**Which biaxial strain in the (001) plane gives HfTi2N3 (C2/m) the mean nearest-neighbour distance we want**

Using PBE in CP2K, we look for the biaxial strain in the (001) plane at which HfTi2N3 (C2/m) reaches a mean nearest-neighbour distance of 2.148 Å, allowing 0.003 Å either way. The available settings are -3, -1.5, 0, +1.5 and +3 %, and no others can be run.

We start at 0 % and get 2.133 Å. So far the result is too low. The physics helps here: stretching a crystal usually moves its atoms apart. Following that, we go to +1.5 %, which gives 2.147 Å. This falls inside the tolerance, so the search is finished.